**Working out the strain along [11-20] under uniaxial stress needed for a given minimum direct gap in ZnS (R3m)**

What we set out to find was the strain along [11-20] under uniaxial stress that brought the minimum direct gap of ZnS (R3m) to 2.057 eV within 0.007 eV, using PBEsol calculations in the unnamed plane-wave code. Only the settings 0, +1.2, +2.4 and +3.6 % are admissible for the calculations.

We started at 0 % and got 2.140 eV. That first run, at the outermost setting, gave a value that was too high. Nothing lay past it, so we went the other way to +1.2 %, and the result was 2.097 eV. From the last two runs, a linear estimate gave about +2.3 %. We could not run exactly there, so we took +2.4 % and got 2.053 eV. That fell inside the tolerance, and we were done after three runs.